At what biaxial strain in the (110) plane does the density of Be4AlCu (F-43m) reach 3.67 g/cm³, within 0.01 g/cm³? Calculations with CHGNet 0.3.0 in the chgnet package were used to find out. Bear in mind that we can only look at -4.5, -3, -1.5 and 0 %, since those are the settings for which runs can be done here.

Starting from 0 %, the first result is 3.63 g/cm³. The value so far is too low. Since stretching a crystal usually lowers its density, the next setting to try is -3 %, which gives 3.73 g/cm³. A straight-line estimate through the last two runs lands at about -1.2 %. Since -1.5 % is the nearest available setting, that was run next, giving 3.67 g/cm³. That meets the target within the tolerance, which ends the search after three runs.